Calculations with PBE+D3(BJ), performed in VASP, are used to find the biaxial strain in the (001) plane that brings the mean nearest-neighbour distance of Sb4As3I3 (C2/m) to 2.8086 Å within 0.0009 Å. The settings accessible to the calculations are restricted to -2, -1, 0, +1 and +2 %.

The initial run is performed at -2 % and gives 2.7971 Å. It is known that stretching a crystal usually moves its atoms apart. With the value so far too low, 0 % was therefore calculated next, giving 2.8031 Å.

Assuming a linear dependence between the last two points, the target would be reached at about +1.8 %. At +2 %, the nearest setting available, 2.8145 Å is obtained. A linear estimate from the last two runs places the target at about +1.0 %. The calculation is therefore performed at +1 %, the closest available setting, and yields 2.8091 Å. This is within the tolerance of the target, 2.8086 Å, and the search was ended after four runs.